This search identifies, among 13 crystals that contain tantalum, a crystal whose density equals 6.552 g/cm³ within 0.300 g/cm³, calculating one candidate at a time (SevenNet-0, SevenNet).

Known values of mean atomic mass for all candidates are given below.

```
candidate    structure  mean atomic mass (u)
HfTa3Nb2N6          Cm                    83
Ta2NbN3             Cm                    83
TiTaMo2           Imm2                   105
Ta2VC3            C2/c                    75
TaNb2Al7Co2         Cm                    56
LuTaSe4          P-4m2                   112
TaBi            I4_1md                   195
TaW2Mo            P2/m                   161
Li4TaAlO6         Amm2                    28
TaMoCN             R3m                    76
Sr3Hf2TaO9       P-3m1                    63
TaNbAs2O10        P4mm                    42
ZrTa2NiSi4          Pm                    78
```

The choice is guided by earlier results for crystals that contain tantalum: those with a higher mean atomic mass mostly have a higher density.

The first candidate, Li4TaAlO6, gives 4.205 g/cm³. Since the value lies below the target, we turn to TaNb2Al7Co2, whose mean atomic mass is higher at 56 u. It gives 6.139 g/cm³. Linear estimation suggests a mean atomic mass of about 62 u. Among those left, Sr3Hf2TaO9 (63 u) is closest, with a result of 7.492 g/cm³. No untried candidate has a mean atomic mass between 56 u and 63 u, the interval implied by the results so far and by the rule guiding the search. The search therefore ends without a match. The closest result is 6.139 g/cm³, for TaNb2Al7Co2.